Which of 11 crystals that contain lanthanum gives a minimum direct gap of 3.68 eV? We accept results within 0.10 eV. Calculations use PBEsol in VASP, one candidate at a time. Earlier calculations give the formation energy of each candidate. The table below lists them.

| candidate | structure | formation energy (eV/atom) |
|---|---|---|
| LaAuO2 | P6_3/mmc | −2.23 |
| LaBiSe2O | P4/nmm | −1.77 |
| KLaNbBiO6 | F-43m | −2.29 |
| LaYGa2O6 | R32 | −2.79 |
| LaSc2BiO6 | R32 | −3.00 |
| LaLuIn2O6 | R32 | −2.49 |
| LaPb2BiO6 | R-3 | −1.68 |
| LaLuSc2O6 | R32 | −3.54 |
| KLaZrHfO6 | F-43m | −3.25 |
| La2Zr2O7 | Cmc2_1 | −3.55 |
| CaLa2TiO6 | P2_1/c | −3.41 |

For crystals that contain lanthanum, earlier results link formation energy and minimum direct gap. As the formation energy rises, the minimum direct gap usually falls. The choice follows that link. We start with LaSc2BiO6. The result is 1.85 eV. This is too low. So we pick a crystal with a lower formation energy: La2Zr2O7, at −3.55 eV/atom. It gives 3.70 eV. The result is close enough to the target. So this crystal is the one we wanted.